In this section I look for the biaxial strain in the (001) plane that brings the band gap of In2SiGeO7 (Cm) to 2.535 eV, within 0.020 eV, with calculations done in CP2K at the PBE level. These calculations start from crystal structures which had been relaxed with r2SCAN beforehand. Only the settings -1.5, 0, +1.5 and +3 % were available for the runs.

I started with a run at 0 %, which gives 2.459 eV.

Since the value is too low and a single run cannot tell which direction to move in, a second run at +1.5 % was needed, and it gives 2.320 eV.

The last two runs give a straight line that meets the target at roughly −0.8 %, and the run at the closest available setting, −1.5 %, gives 2.544 eV.

That is within the tolerance, so this run concluded the search.